# Targeting a given density of states near the Fermi level within films that contain iridium

The search covers 11 films that contain iridium, with the aim of finding a density of states near the Fermi level of 1.7 states/eV per atom (tolerance 0.1 states/eV per atom). Candidates were calculated one after another with PBE in VASP. The table below lists the mean nearest-neighbour distance of each candidate as known from earlier calculations.

| candidate | crystal structure | film | mean nearest-neighbour distance (Å) |
|---|---|---|---|
| AgIrRu2(110) | Pmmm | 6.7 Å | 2.642 |
| NiIrSi2(010) | Pmn2_1 | 10.5 Å | 2.344 |
| Ni2Ir4P3(111) | – | 10 Å, Ni at the surface | 2.366 |
| Al9Ir2(001) | P2_1/c | 4.4 Å | 2.458 |
| NiPd2IrGe2(001) | P-4m2 | 19.3 Å | 2.485 |
| MgMn2Ir(100) | Ama2 | 4.5 Å | 2.590 |
| CoIrSi4(11-20) | R-3m | 5.8 Å | 2.311 |
| IrTe2(10-10) | CdI2 type | 10.2 Å | 2.612 |
| PtIr(100) | C2/m | 4.5 Å | 2.677 |
| Ir2Ru3(111) | – | 11 Å, Ir at the surface | 2.664 |
| PtRhIr(0001) | – | 14 Å, Ir at the surface | 2.690 |

Earlier results for films that contain iridium show that those with a larger mean nearest-neighbour distance mostly have a higher density of states near the Fermi level. This trend guided the choice of candidates.

1. For Al9Ir2(001), the first candidate, the calculated density of states near the Fermi level is 0.5 states/eV per atom.
2. To raise the result, a candidate with a larger mean nearest-neighbour distance was selected: PtRhIr(0001), with 2.690 Å. It gives 1.7 states/eV per atom.

The result matches the target of 1.7 states/eV per atom within the tolerance, so this is the crystal sought.